Which biaxial strain in its plane gives ZrHfS4 (single layer) an electron affinity of 5.20 eV, within 0.01 eV? Calculations with PBEsol in VASP 6.6.1 settle this. We pick the answer from -1, 0, +1 and +2 %, because those are the only settings we can run.

Starting at 0 %, we obtain 5.29 eV.

This is too high, and one run does not show which way to go, so we try −1 % next. It gives 5.34 eV.

A straight line through the last two runs reaches the target at about +1.8 %. The nearest available setting is +2 %, which gives 5.20 eV.

The result falls within the tolerance, and we stop after three runs.